Search among crystals of space group C2/m for a given formation energy

The question is which of 14 crystals of space group C2/m has a formation energy of -2.44 eV/atom, within 0.08 eV/atom. The formation energy is calculated with MACE-MPA-0 in MACE, one candidate after the other. The following table gives the known mean nearest-neighbour distance of the candidates. All values are from earlier calculations.

```
candidate   mean nearest-neighbour distance (Å)
TiTa2Nb2N5                                2.148
ZrPtSn2Se8                                2.619
HfTi2                                     2.911
Co3Bi2S2                                  2.317
HfNb5N6                                   2.205
Sc2AlIn2N5                                2.187
VMnSi4                                    2.489
Li5TaO5                                   1.990
ScInCu2O4                                 1.929
Ga2Ni3Sb2                                 2.433
Co4Pd                                     2.462
La2AlGaS6                                 2.506
Cd2Ni3Sn2                                 2.586
KHgS                                      2.858
```

Earlier results for crystals of space group C2/m show that those with a larger mean nearest-neighbour distance mostly have a higher formation energy. This guides the choice.

Candidate 1 is HfTi2, with a result of 0.03 eV/atom. Too high. We pick a candidate with a smaller mean nearest-neighbour distance, Li5TaO5 (1.990 Å). The result is -2.46 eV/atom. This crystal is the match. The search took two runs.